Using WC in FLEUR MaX-R8.1, we calculate the effective hole mass of 13 crystals that contain indium one at a time until one comes to 0.85 mₑ, within 0.05 mₑ. The crystal structures had been relaxed with PBEsol before these calculations.

The following table summarises what earlier calculations tell us about the minimum direct gap of each candidate.

| candidate | minimum direct gap (eV) |
|---|---|
| CsInO2 (P6_3/mmc) | 2.101 |
| ScIn2N3 (P-3m1) | 1.181 |
| Sc3InN4 (Cmmm) | 0.712 |
| YSc2InN4 (I-4m2) | 0.696 |
| ScInN2 (R-3m) | 2.527 |
| YSc2In2N5 (R-3m) | 1.778 |
| ScInN2 (C2/m) | 1.196 |
| Al2GaInO6 (P-3m1) | 2.755 |
| AlInAs2 (R3m) | 0.463 |
| YInO3 (R3c) | 2.752 |
| AlGaInP3 (Imm2) | 1.397 |
| YAlInN3 (P3m1) | 1.917 |
| InAlSb2 (P-4m2) | 0.451 |

Earlier results for crystals that contain indium show that those with a larger minimum direct gap mostly have a larger effective hole mass, and we use this to guide the choice.

Our first choice is Al2GaInO6. Its effective hole mass is 1.45 mₑ. To bring the result down, we choose YAlInN3, whose minimum direct gap is smaller at 1.917 eV. The calculation gives 0.72 mₑ. A straight line through the last two results puts the target at a minimum direct gap of about 2.066 eV. Of the candidates left, CsInO2 comes nearest (2.101 eV), and it gives 0.84 mₑ. With this result inside the tolerance, the search has found its crystal after three runs.